Using PET-OMat-S in UPET, we calculate the Young's modulus of 13 crystals that contain niobium one by one until a value of 457.7 GPa, within 10.0 GPa, is found.

The table below lists the formation energy of the candidates, as obtained in earlier calculations.

```
candidate     structure  formation energy (eV/atom)
NbSi2C3           I-4m2                        0.06
Ta3Nb4N7           I4mm                       −0.98
Nb4Sn3           I4/mmm                       −0.12
Nb3AlCu2         P4/mmm                       −0.05
Ta2NbN3           P-3m1                       −0.96
TaNb2Co3             Cm                       −0.01
NbSi2            P6/mmm                       −0.06
Ti2Nb4C3          P-3m1                       −0.55
ZrNbB4             Immm                       −0.86
Ta2NbP3             P-6                       −0.35
NbFeBi     half-Heusler                        0.08
NbCo6W           P4/mmm                       −0.11
HfNbAlC           P-3m1                       −0.63
```

For crystals that contain niobium, earlier results indicate that the Young's modulus is mostly lower when the formation energy is higher. The search makes use of this.

A first calculation for Ta2NbP3 yields 101.7 GPa.

The result lies below the target. Moving to a lower formation energy, we calculate Ta2NbN3 (formation energy −0.96 eV/atom) and find 456.0 GPa.

This crystal matches the target of 457.7 GPa within the tolerance and is the one that was looked for.